The volume per atom of SrBi2O6 (P-31m) should reach 16.342 Å³, within 0.007 Å³. The strain along [11-20] under uniaxial stress needed for this is found from MACE-MPA-0+D3(BJ) calculations in MACE. Calculations are available only at the following settings: 0, +1, +2 and +3 %.

The first run, at 0 %, gives 16.290 Å³.

It is known that stretching a crystal usually gives it more volume. As the value is too low, the search moves to +2 % and obtains 16.355 Å³.

Since the results at 0 % and +2 % bracket the target, a run at +1 % comes next and gives 16.322 Å³.

Neither +1 % nor +2 % gives a result within the tolerance, although the target of 16.342 Å³ lies between their results and no setting exists between them. The closer of the two is +2 %, with 16.355 Å³. Linear interpolation puts the target near +1.6 %.